### Setting the thickness of a film with (11-20) faces so that LiGaS2 (P3m1) has the required ionisation energy

We seek the thickness of a film with (11-20) faces at which LiGaS2 (P3m1) has an ionisation energy of 6.056 eV (tolerance 0.040 eV). The ionisation energy is calculated with PBEsol, using GPAW. The runs are restricted to 3.8, 7.6, 11.4 and 15.2 Å, and no other settings are available.

Run 1 at 15.2 Å: 5.778 eV.

Since the first run was already at an end of the range and came out too low, all remaining settings lie on one side. 11.4 Å is next and gives 5.863 eV.

Since the last step did not go far enough, 3.8 Å is tried next, giving 6.570 eV.

The target lies between the results at 3.8 Å and 11.4 Å, so we try 7.6 Å, in between. It gives 6.061 eV.

That is close enough to the target, so we stop here.